# Searching crystals that contain arsenic for a given density

Question: which of 14 crystals that contain arsenic has a density of 8.87 g/cm³, within 0.20 g/cm³? Density was calculated one candidate at a time with PBEsol in VASP. For guidance, the known mean atomic mass of every candidate is listed below.

```
candidate              mean atomic mass (u)
Ga2In2As3N (Pm)                        76.0
Al2Ga4As5P (Cm)                        61.5
Ga4InAs2P3 (Cm)                        63.6
Al4As3P (P6_3mc)                       45.5
LaRu3As2 (P6/mmm)                      98.7
Al6GaInAs8 (Imm2)                      59.1
ZnCuAs (half-Heusler)                  67.9
Al3Sb2As (Cmcm)                        66.6
Li2AlGa2As (P3m1)                      42.5
In2AsP (Cm)                            83.9
AlB3As2N2 (R3m)                        29.7
In2B2AsP3 (Pm)                         52.4
PdAs (Cmc2_1)                          90.7
Co4SbAs3S4 (R3)                        59.2
```

Previous results for crystals that contain arsenic say that a higher mean atomic mass mostly means a higher density, at least within this group. The search relies on that.

I started with Co4SbAs3S4. Result: 6.83 g/cm³. Too low, so next a crystal with a higher mean atomic mass: In2AsP (83.9 u), which gives 5.20 g/cm³. The result for In2AsP moved away from the target, against the rule of thumb, so mean atomic mass is not the only factor. Since the value is too low, a higher mean atomic mass is needed. LaRu3As2, with 98.7 u, gives 9.58 g/cm³. A linear estimate through the last two runs gives about 96.3 u in mean atomic mass. The closest candidate not yet run is PdAs, at 90.7 u. It gives 8.88 g/cm³. That is close enough to 8.87 g/cm³ to be within the tolerance, so this crystal is the one sought.